Runs with PET-MAD-S 1.6 in UPET search for the biaxial strain in the (0001) plane that brings the mean nearest-neighbour distance of Zr5Al2C3 (R-3m) to 2.4497 Å, within 0.0008 Å. The available settings are -1, -0.5, 0, +0.5 and +1 %, and nothing in between can be run.

At 0 %, the first result is 2.4423 Å.

Because stretching a crystal usually moves its atoms apart, a value that is too low calls for a move toward +0.5 %. There the result is 2.4478 Å.

Right direction, too short a step. Moving on to +1 % gives 2.4517 Å.

The search ends without a match. Between the neighbouring settings +0.5 % and +1 % the target of 2.4497 Å is crossed, yet both results miss the tolerance. +0.5 % comes closest, at 2.4478 Å. Linear interpolation puts the target near +0.74 %.